### Ti3Co3Si2Ge (P-6): matching a target density of states near the Fermi level by varying the strain along [0001] under uniaxial stress

We searched for the strain along [0001] under uniaxial stress that gave Ti3Co3Si2Ge (P-6) a density of states near the Fermi level of 0.72 states/eV per atom, within 0.01 states/eV per atom. The calculations used WC in GPAW 26.7.0. The geometries came from an earlier relaxation with r2SCAN. The answer had to come from runs at -1.5, 0, +1.5 and +3 %. Those were the only settings allowed.

The search began at 0 %, which gave 0.76 states/eV per atom. That was too high. One run did not show which way to go, so we tried -1.5 %. It gave 0.83 states/eV per atom. A straight line through the last two runs reached the target at about +0.9 %. The nearest available setting was +1.5 %. It gave 0.72 states/eV per atom. The result was close enough to the target of 0.72 states/eV per atom. The search ended after three runs.